This section records a search for the share of Ge replaced by Si at which the Debye temperature of ZnGeP2 (P-4m2) equals 357.68 K to within 6.00 K. All runs used MACE-MPA-0 in MACE 0.3.16. Only the settings 0, 33.3, 66.7 and 100 % are open to calculation here.

My first run was at 0 %, and the result is 341.90 K. At the extreme setting used first, the result was too low. I therefore turned to the remaining side and ran 33.3 %, which gives 372.13 K. Between the adjacent settings 0 % and 33.3 %, the results bracket 357.68 K, but both miss it by more than the tolerance. The closest is 33.3 %, which gives 372.13 K. Interpolating linearly, I would expect 357.68 K at about 17 %.